This section searches 14 crystals that contain gallium for a maximum zone-centre phonon frequency without LO shift of 305.4 cm⁻¹ within 20.0 cm⁻¹, calculating one candidate at a time with PET-OMat-S+D3(BJ) in UPET. The volume per atom of each candidate is known from earlier calculations and is listed in the following table.

<table>
<tr><th>candidate</th><th>structure</th><th>volume per atom (Å³)</th></tr>
<tr><td>GaIn4Sb3As2</td><td>Cm</td><td>31.07</td></tr>
<tr><td>Al2Ga3InN6</td><td>Cm</td><td>11.77</td></tr>
<tr><td>Ga3SbAsP</td><td>Cm</td><td>23.77</td></tr>
<tr><td>Ga8Se5S3</td><td>P3m1</td><td>23.30</td></tr>
<tr><td>Ga2In2TeSe3</td><td>P3m1</td><td>28.17</td></tr>
<tr><td>Ga8Te2Se3S3</td><td>P3m1</td><td>24.61</td></tr>
<tr><td>Ga4TeSe3</td><td>P3m1</td><td>25.79</td></tr>
<tr><td>Ga3In3Te2Se4</td><td>Cm</td><td>28.78</td></tr>
<tr><td>Al4GaAs5</td><td>Imm2</td><td>22.81</td></tr>
<tr><td>GaIn2Se3</td><td>C2/m</td><td>25.48</td></tr>
<tr><td>YScGaN3</td><td>P3m1</td><td>11.68</td></tr>
<tr><td>GaBP2</td><td>R3m</td><td>15.56</td></tr>
<tr><td>Al4GaAs4P</td><td>R3m</td><td>22.26</td></tr>
<tr><td>Al2Ga5InP8</td><td>Cm</td><td>20.85</td></tr>
</table>

Within crystals that contain gallium, those with a larger volume per atom have in earlier results mostly shown a lower maximum zone-centre phonon frequency without LO shift. The next candidate is chosen with this in mind. The first candidate is Ga3In3Te2Se4, whose maximum zone-centre phonon frequency without LO shift comes out as 253.5 cm⁻¹. The result falls short of the target. The next candidate is therefore Ga2In2TeSe3, whose volume per atom is smaller at 28.17 Å³. Its result is 253.4 cm⁻¹. The rule of thumb fails for Ga2In2TeSe3, whose result moved away from the target. Factors other than the volume per atom evidently contribute, and further candidates are examined. Since the value is too low, the search moves to a smaller volume per atom and takes Ga4TeSe3 (25.79 Å³), which yields 292.1 cm⁻¹. With this result the search among the crystals is complete, after three runs.